Matching a required transverse speed of sound within a set of crystals that contain tin

This record addresses the following question: which of 11 crystals that contain tin has a transverse speed of sound of 3.050 km/s, within 0.100 km/s? The transverse speed of sound is calculated for one candidate at a time with MACE-MPA-0 in MACE 0.3.16.

The mean atomic mass of each candidate is already known and is listed below.

| candidate | mean atomic mass (u) |
|---|---|
| Ti2SnPbO6 (P4/mmm) | 51.8 |
| SnSbClO2 (Cmcm) | 61.6 |
| Mg2SiSnN4 (I-4) | 31.4 |
| AgSn3 (P-6m2) | 116.0 |
| Zr2AuIrSn2 (R3m) | 134.8 |
| Si11Sn (Cm) | 35.6 |
| NiPdSn4 (P4/mmm) | 106.7 |
| TiSiSn2O8 (Cmm2) | 36.8 |
| GeSnPb3C3 (Pmm2) | 106.1 |
| BaSnTeO2 (P4/mmm) | 83.1 |
| Ba2Sn3PbO9 (P4/mmm) | 65.5 |

Earlier results for crystals that contain tin show that those with a higher mean atomic mass mostly have a lower transverse speed of sound. This guides the choice of the next candidate.

1. The first candidate is NiPdSn4, with a transverse speed of sound of 1.650 km/s.
2. Too low, so the search moves to a lower mean atomic mass. Ba2Sn3PbO9, with 65.5 u, gives 3.274 km/s.
3. As the result exceeds the target, the next candidate should have a higher mean atomic mass. BaSnTeO2, with 83.1 u, yields 1.979 km/s.

After three runs, the search is complete and has not found the wanted crystal. The interval from 65.5 u to 83.1 u is where its mean atomic mass is expected to lie, judging by the results so far and the search rule, yet no remaining candidate falls inside it. The value closest to the aim of 3.050 km/s was 3.274 km/s, obtained for Ba2Sn3PbO9.